### Searching crystals of space group I-4m2 that contain platinum for a given elastic constant C12

Here is the search for an elastic constant C12 of 156 GPa, within 2 GPa, among 8 crystals of space group I-4m2 that contain platinum. Each candidate was calculated in turn with PBEsol in the unnamed plane-wave code.

Earlier calculations already give the mean nearest-neighbour distance of every candidate, listed below.

| candidate | mean nearest-neighbour distance (Å) |
|---|---|
| PdPtGe | 2.516 |
| AlCuPt2 | 2.647 |
| HfPtRuSi2 | 2.456 |
| ZrPtRuSi2 | 2.471 |
| Cu2AgPt | 2.657 |
| AlCu2Pt | 2.623 |
| Cu2PtRh | 2.637 |
| TiPtRuSi2 | 2.441 |

For crystals of space group I-4m2 that contain platinum, previous results suggest that the mean nearest-neighbour distance and the elastic constant C12 mostly rise together. Candidates with a larger mean nearest-neighbour distance should therefore have a higher elastic constant C12, and I chose on that basis.

Starting with ZrPtRuSi2, I got an elastic constant C12 of 153 GPa. To bring the value up, I chose AlCu2Pt, with a larger mean nearest-neighbour distance of 2.623 Å, and it gave 157 GPa. Since this is within the tolerance, this crystal is the answer, found after two runs.